### Matching a desired maximum zone-centre phonon frequency without LO shift within a set of crystals that contain lithium

This search goes through 9 crystals that contain lithium to find one with a maximum zone-centre phonon frequency without LO shift of 323 cm⁻¹ within 10 cm⁻¹. The calculations use PBEsol in VASP, one crystal at a time. The following table lists the mean nearest-neighbour distance of each candidate, taken from earlier calculations.

| candidate | structure | mean nearest-neighbour distance (Å) |
|---|---|---|
| Li8PbO6 | R-3 | 1.93 |
| KLiMgTe2 | I-4m2 | 2.99 |
| NaLiCo2O4 | Pmm2 | 1.93 |
| Li3GaPbTe4 | P-43m | 2.76 |
| Li5SbO5 | C2/m | 1.97 |
| Li2GeO3 | Cmc2_1 | 1.81 |
| LiIn3As2Se2 | P-4m2 | 2.59 |
| LiZnAgS2 | I-4m2 | 2.50 |
| Li2HfN2 | P-3m1 | 2.09 |

In earlier results for crystals that contain lithium, crystals with a larger mean nearest-neighbour distance were mostly found to have a lower maximum zone-centre phonon frequency without LO shift. This is taken into account when selecting the next candidate.

For Li2GeO3, the first crystal calculated, the result is 782 cm⁻¹.

The result lies above the target. We therefore move to a larger mean nearest-neighbour distance and calculate Li3GaPbTe4 (2.76 Å), which yields 321 cm⁻¹.

This is the crystal that was looked for, so the search ends here.